The question addressed here is which share of In replaced by Ga brings the volume per atom of KIn3 (Fm-3m) to 21.8 Å³, to within 0.3 Å³, and it is answered by a series of PBEsol calculations with SIESTA. Only the settings 0, 33.3, 66.7 and 100 % are admissible in the runs, which means that the search proceeds over these values alone.

The search opens with a run at 33.3 %, which gives 25.9 Å³. Since the value is too high and a single point cannot indicate which way to proceed, a second run at 0 % follows. It gives 27.9 Å³. The last step went the wrong way, so the next run is made on the other side, at 66.7 %, and gives 23.8 Å³. Drawing a straight line through the two most recent results, we estimate that the target is reached near 99 %. We therefore run at 100 %, the closest available setting, and obtain 21.7 Å³. The target of 21.8 Å³ is thus met within the tolerance, which concludes the search.